The aim is the pressure at which the mean nearest-neighbour distance of Ba2Au3Sb3O8 (R32) comes to 2.2498 Å, within 0.0010 Å. The runs use MACE-MPA-0 in MACE. Only the settings 0, 2.5, 5 and 7.5 GPa can be computed.

The first run, at 0 GPa, gives 2.2636 Å. The value so far is too high. Since pressure usually brings the atoms closer together, the next run uses 2.5 GPa, which gives 2.2572 Å. A straight line through the last two runs reaches the target at about 5.4 GPa. The nearest available setting, 5 GPa, gives 2.2503 Å. That result meets the target of 2.2498 Å within the tolerance. The search stops after three runs.